**Volume per atom of GaAlAs2 (P3m1) as a function of strain along [0001] under uniaxial stress**

At which strain along [0001] under uniaxial stress does GaAlAs2 (P3m1) have a volume per atom of 23.419 Å³, within 0.040 Å³? To be answered by PBEsol calculations in GPAW. Runs are available only at 0, +1.2, +2.4 and +3.6 %.

Start at 0 %. Result: 22.990 Å³. Value so far is too low. Since stretching a crystal usually gives it more volume, the next setting is +2.4 %, which gives 23.339 Å³. The last step helped but did not reach the target, so +3.6 % is next. It gives 23.521 Å³. Result: no setting qualifies. Closest is +2.4 % with 23.339 Å³. The target of 23.419 Å³ lies between the values for +2.4 % and +3.6 %, two neighbouring settings, and interpolating linearly between them places it at about +2.9 %.

The runs so far are listed below in chronological order.

\begin{tabular}{lr}
\hline
strain (\%) & volume per atom (Å³) \\
\hline
0 & 22.990 \\
2.4 & 23.339 \\
3.6 & 23.521 \\
\hline
\end{tabular}